Among 12 films that contain tantalum, one with a work function of 4.039 eV (tolerance 0.040 eV) is sought. Each candidate is calculated in turn at the r2SCAN level in the unnamed code. Values of mean nearest-neighbour distance for each candidate, from earlier calculations, are listed below.

\begin{tabular}{lrrr}
\hline
candidate & crystal structure & film & mean nearest-neighbour distance (Å) \\
\hline
TaCu4Ag2Sn(100) & – & 9 Å, Ta at the surface & 2.618 \\
TaCo3(111) & Cu3Au type & 10.4 Å & 2.495 \\
TiTaC2(110) & P4/mmm & 8.8 Å & 2.127 \\
Ta4NbC4(001) & I4/m & 8.9 Å & 2.134 \\
Ti3Ta2AlC3(11-20) & – & 9 Å, Al at the surface & 2.073 \\
Y4TaN5(110) & I4 & 21.1 Å & 2.219 \\
Ta2Nb6Ru(101) & – & 9 Å, Ta at the surface & 2.656 \\
Ta2WCN2(010) & Amm2 & 13.2 Å & 2.168 \\
Ta10CoNiMo8(110) & – & 9 Å, Ni at the surface & 2.669 \\
TaNbC2(11-20) & P-6m2 & 9.2 Å & 2.091 \\
Ta2NbC3(001) & Immm & 18.9 Å & 2.192 \\
Ta6V7(10-11) & R-3m & 4.3 Å & 2.474 \\
\hline
\end{tabular}

For films that contain tantalum, earlier results indicate that a larger mean nearest-neighbour distance mostly goes with a larger work function. The next candidate is chosen on this basis.

The first candidate is TiTaC2(110). Its work function comes out as 3.755 eV. Since the value is below the target, Ta2NbC3(001) is chosen next for its larger mean nearest-neighbour distance of 2.192 Å. It yields 4.067 eV. With this result the target of 4.039 eV is met. This is the crystal sought.